### Finding the share of Bi replaced by Sb at which PbBi2Te4 (single layer) has a given band gap

Find the share of Bi replaced by Sb for which the band gap of PbBi2Te4 (single layer) equals 1.070 eV, within 0.006 eV. The calculations use r2SCAN and run in VASP. A calculation is possible at 0, 16.7, 66.7, 83.3 and 100 %, but at no other setting.

At 100 %, the first calculation gives 0.989 eV.

Since the first run sits at the end of the range and gives a value that is too low, only one direction is open. We try 83.3 %. This gives 1.050 eV.

The last step went the right way, but not far enough. So the next run is at 66.7 %, further on. It gives 1.081 eV.

No setting meets the tolerance. The target 1.070 eV falls between the results for 66.7 % and 83.3 %, which are neighbouring settings. The closer of the two is 66.7 %. It gives 1.081 eV. A linear estimate puts the target at about 73 %.